Out of 9 crystals of space group I-4 that contain tellurium, the aim was to find one with an effective hole mass of 0.30 mₑ, allowing 0.01 mₑ. Candidates were calculated one after another with LAK in VASP. We took the crystal structures as previously relaxed with r2SCAN.

The table below lists the band gap of each candidate, taken from earlier calculations.

<table>
<tr><th>candidate</th><th>band gap (eV)</th></tr>
<tr><td>Mg4HgTe5</td><td>2.333</td></tr>
<tr><td>ZnGaInTe4</td><td>1.597</td></tr>
<tr><td>Zn4HgTe5</td><td>1.445</td></tr>
<tr><td>AlGaCdTe4</td><td>2.003</td></tr>
<tr><td>Be4HgTe5</td><td>2.151</td></tr>
<tr><td>ScAlCdTe4</td><td>1.614</td></tr>
<tr><td>AlInCdTe4</td><td>1.966</td></tr>
<tr><td>Cd4HgTe5</td><td>0.942</td></tr>
<tr><td>AlTlCdTe4</td><td>0.779</td></tr>
</table>

For crystals of space group I-4 that contain tellurium, earlier results indicated that a larger band gap mostly went with a larger effective hole mass. We used this to choose among the candidates.

The first candidate was Mg4HgTe5, whose effective hole mass came out as 0.42 mₑ. The last value exceeded the target, so Be4HgTe5, with its smaller band gap of 2.151 eV, was calculated next, giving 0.30 mₑ. This crystal met the target within the tolerance, and the search ended after two runs.